Locating the pressure that yields a desired volume per atom for HfSi3O8 (Fmm2)

The aim is a volume per atom of 19.883 Å³ (tolerance 0.060 Å³) for HfSi3O8 (Fmm2), to be reached by varying the pressure. Calculations use PBEsol in VASP 6.6.1. Only the settings 0, 1.5, 3 and 6 GPa are admissible for the calculations.

A first calculation at 6 GPa returns 19.320 Å³. 1.5 GPa is chosen next because the value is too low and pressure lowers the volume per atom. This run gives 20.153 Å³. From a straight line through the last two runs, the target lies near 3.0 GPa. Running at the nearest setting, 3 GPa, yields 19.878 Å³. This lies within the tolerance, and the search ends after three runs.